Target: a density of 3.974 g/cm³ for TiSi2 (Cmcm), within 0.005 g/cm³. Setting: strain along [010] under uniaxial stress. Method: MACE-MPA-0 in MACE 0.3.16. Calculations are available only at -2, -1, 0, +1 and +2 %.

A first run at 0 % yields 4.025 g/cm³. The value so far is too high. Since stretching a crystal usually lowers its density, the next run uses +1 %. It gives 3.998 g/cm³. Drawing a straight line through the last two results points to about +1.9 %. At the nearest setting, +2 %, the result is 3.972 g/cm³. The result lies within the tolerance. The search ends after three runs.

All runs described above are listed below in order.

```
strain (%)	density (g/cm³)
0	4.025
1	3.998
2	3.972
```